Search over pressure for a chosen maximum zone-centre phonon frequency without LO shift of MgZn2O3 (P-3m1)

Goal: find the pressure that brings the maximum zone-centre phonon frequency without LO shift of MgZn2O3 (P-3m1) to 588 cm⁻¹, give or take 2 cm⁻¹. Method: PBE+D4, code: the unnamed code. Only 0, 3, 6, 9 and 12 GPa are available as settings for a run.

A first calculation at 3 GPa yields 567 cm⁻¹. Below target. To learn which way the value moves, we run at 0 GPa as well and obtain 555 cm⁻¹. Fitting a straight line to the last two runs gives an estimate of about 8.2 GPa. We take 9 GPa, as close as we can get, and obtain 589 cm⁻¹. This is within the tolerance, and the search is complete after three runs.